**Crystals that contain boron: a search by band gap**

The question is which of 10 crystals that contain boron has a band gap of 3.011 eV, to within 0.100 eV. To answer it, we calculate the band gap candidate by candidate, using WC in FLEUR. Before these calculations, the crystal structures had been relaxed with a different method, PBEsol. We already have the mean atomic mass for all candidates, as listed here:

| candidate | structure | mean atomic mass (u) |
|---|---|---|
| AlB2N3 | P3m1 | 15 |
| Ti2VB6 | R-3m | 24 |
| Ga2B3P5 | Imm2 | 33 |
| GaFe3B | Pm-3m | 50 |
| AlGaB2N4 | Amm2 | 22 |
| MnCrB8 | P2/m | 19 |
| NbV2B6 | R-3m | 29 |
| AlInB2Sb4 | P222 | 81 |
| AlBN2 | P-4m2 | 16 |
| AlBSbAs | R3m | 59 |

To choose well, we use what earlier results show for crystals that contain boron, namely that a higher mean atomic mass mostly comes with a smaller band gap.

For MnCrB8, the first one we try, the band gap is 0.000 eV.

We are below the target, which points to a lower mean atomic mass. The next candidate is AlB2N3, with a mean atomic mass of 15 u, and it gives 3.510 eV.

With a straight line through the last two results, the target should be at a mean atomic mass of about 16 u. Nearest to that among the rest is AlBN2, at 16 u, which gives 2.971 eV.

We have found our crystal, so the search is finished.